Among crystals that contain fluorine, one crystal with the wanted band gap

Among 12 crystals that contain fluorine, a crystal is sought whose band gap is 1.2 eV, within 0.3 eV. Each candidate is calculated in turn with LDA, using Elk. The structures used were those relaxed previously with r2SCAN, a separate method. Each candidate's mean atomic mass is known beforehand and given in the table.

```
candidate     structure  mean atomic mass (u)
Sr2Ti2Sb2OF2     I4/mmm                 63.17
AlCuF4            P-43m                 27.75
Cu2ClF           P4/mmm                 45.38
Sr2Cu2SeSF2        P4mm                 56.42
LiF           rock salt                 12.97
Ag2ClF           P4/mmm                 67.55
Zn2PF             P-6m2                 45.18
CsWN2F           P4/mmm                 72.75
MgHF             P4/nmm                 14.77
CaF2             P4/mmm                 26.02
MgF2           fluorite                 20.77
CaF2             rutile                 26.02
```

For crystals that contain fluorine, previous results indicate that the band gap is mostly smaller where the mean atomic mass is higher. Candidates are chosen accordingly.

Starting with CaF2 (rutile), the result is 6.5 eV.

The value lies above the target. The next candidate has a higher mean atomic mass: Sr2Ti2Sb2OF2, at 63.17 u, which gives 0.0 eV.

From a straight line through the last two points, a mean atomic mass of about 56.31 u is expected to meet the target. Sr2Cu2SeSF2 comes closest at 56.42 u and gives 1.2 eV.

This lies within the tolerance of the target, and the crystal is the one looked for. The search ends after three runs.